At which biaxial strain in the (001) plane does Ga2SbP (P-4m2) attain a maximum zone-centre phonon frequency without LO shift of 317.2 cm⁻¹, to within 0.5 cm⁻¹? This was determined from PBEsol calculations performed with VASP 6.6.1. Calculations are available only at the following settings: 0, +0.5, +1 and +1.5 %.

The search started at 0 % with a result of 322.7 cm⁻¹. Since the initial calculation was performed at the extreme setting and already exceeded the target, the search could continue in one direction only. The setting +0.5 % was examined next and yielded 319.8 cm⁻¹. From a linear estimate based on the last two runs, the target should be reached near +0.95 %. The run at +1 %, the nearest available setting, gives 316.9 cm⁻¹. The tolerance is thus satisfied, and the search terminates after three runs.